Here we search for the strain along [110] under uniaxial stress that gives CaTiO3 (I4/mcm) a volume per atom of 11.694 Å³, to within 0.010 Å³. The calculations are done with SOGGA11, using VASP. To answer this, we work with a short list of settings: -1.5, -0.75, 0, +0.75 and +1.5 %. No other settings can be used for the runs.

Our first calculation is at −0.75 %, and the result is 11.530 Å³. Let us use what we know from physics. The current value is too low, and stretching a crystal usually gives it more volume. That points us toward +0.75 %, and the calculation gives 11.643 Å³. If we draw a straight line through the last two results, it meets the target at roughly +1.43 %. We take the closest available setting, +1.5 %, and get 11.700 Å³. Because this is within the tolerance, the search is finished after three runs.

To keep track of the steps, all runs are collected here in the order they were carried out.

```
strain (%)  volume per atom (Å³)
−0.75                     11.530
0.75                      11.643
1.5                       11.700
```